The question is which of 12 films with (010) faces reaches an electron affinity of 3.54 eV, give or take 0.08 eV. Each candidate gets its own PBE+D3 calculation in CP2K 2026.2. Before any of this, the crystal structures were relaxed using PBEsol. Earlier calculations give us the band gap for each candidate, listed here:

```
candidate        crystal structure                    film  band gap (eV)
InAlN2(010)                 Pna2_1                   6.6 Å           1.34
SiGeO4(010)                     Pc                   5.1 Å           4.24
AlGaInAs3(010)                Imm2                   8.2 Å           1.00
Si6Sb2N4O3(010)                  –  8 Å, Sb at the surface           1.36
Si2As2O(010)                Cmc2_1                  12.6 Å           0.54
Hg6Te5Se(010)                   Cm                   6.8 Å           0.78
MgZnO2(010)                     Cm                   4.9 Å           2.12
BiF3(010)                     Pnma                   3.6 Å           4.24
Cd2SnO4(010)                  Pbam                  14.9 Å           0.58
CsPbBr3(010)                  Pnma                   4.5 Å           3.84
MgZn3O4(010)                    Cm                   4.9 Å           1.92
Ge7C(010)                       Cm                   3.8 Å           0.66
```

Looking at earlier results for films with (010) faces, we see that a larger band gap usually comes with a smaller electron affinity. That tells us where to look.

The first candidate is Cd2SnO4(010), which gives 5.32 eV.

Too high. Next is CsPbBr3(010), whose band gap is larger at 3.84 eV, and it gives 2.43 eV.

This is too low. A crystal with a smaller band gap is next. This is MgZn3O4(010), with a band gap of 1.92 eV. It gives 3.87 eV.

A straight line through the last two results puts the target at a band gap of about 2.36 eV. The closest remaining candidate is MgZnO2(010), at 2.12 eV, and it gives 3.56 eV.

This one meets the target of 3.54 eV within the tolerance, which makes it the crystal we were after.